## Finding a crystal with a chosen ionisation energy among films with (11-20) faces that contain arsenic

The question is which of 11 films with (11-20) faces that contain arsenic has an ionisation energy of 5.76 eV, within 0.07 eV. The ionisation energy is calculated for one candidate at a time with r2SCAN in the unnamed plane-wave code. The table below lists one value per candidate. That value is the band gap, taken from earlier calculations.

```
candidate          crystal structure    film  band gap (eV)
Al2In3As5(11-20)                 R3m   4.2 Å            2.0
Al4GaAsP4(11-20)                 R3m   7.8 Å            1.7
In3AsP2(11-20)                  P3m1   6.4 Å            0.9
Al3SbAs2(11-20)                 P3m1   4.1 Å            2.1
GaInSbAs(11-20)                  R3m   8.6 Å            1.1
GaInAsN(11-20)                   R3m   5.7 Å            0.5
Sr2Au2AsP(11-20)               P-6m2   4.4 Å            0.9
Al4GaAs4P(11-20)                 R3m   8.0 Å            1.5
Ga2InAs2P(11-20)                P3m1   8.2 Å            1.5
BaMg2As2(11-20)                P-3m1  11.2 Å            1.4
AlGa2SbAs2(11-20)               P3m1  10.3 Å            0.9
```

This search draws on earlier results for films with (11-20) faces that contain arsenic. In those, the ionisation energy was mostly higher when the band gap was larger. The next candidate is chosen accordingly.

The calculation for Sr2Au2AsP(11-20) comes first. Its ionisation energy is 3.69 eV. A result that is too low calls for a larger band gap. The candidate Al2In3As5(11-20) has 2.0 eV. It yields 5.57 eV. The last two results, joined by a straight line, suggest a band gap of about 2.1 eV. Among those left, Al3SbAs2(11-20) (2.1 eV) is closest, and it gives 5.74 eV. The crystal matches the target within the tolerance. No further candidates are needed.